Calculations with PBEsol+D3(BJ), run in Quantum ESPRESSO 7.5, were used to find the strain along a shortest lattice vector under uniaxial stress that brings the band gap of As2Te3 (single layer) to 0.674 eV, allowing a deviation of 0.006 eV. All structures were first relaxed with PBEsol, and the properties were then calculated on those geometries. Calculations for this entry are available only at -1.5, -0.75, 0, +0.75 and +1.5 %.

The search begins at 0 %, where the result is 0.606 eV. The value lies below the target. With only one point it is unclear in which direction to move, so the next run is at +1.5 %. It gives 0.557 eV. A linear estimate from the last two results puts the target near −2.08 %, so the next run is at −1.5 %, the closest setting available, and gives 0.676 eV. With this the result falls inside the tolerance, so no further runs are needed.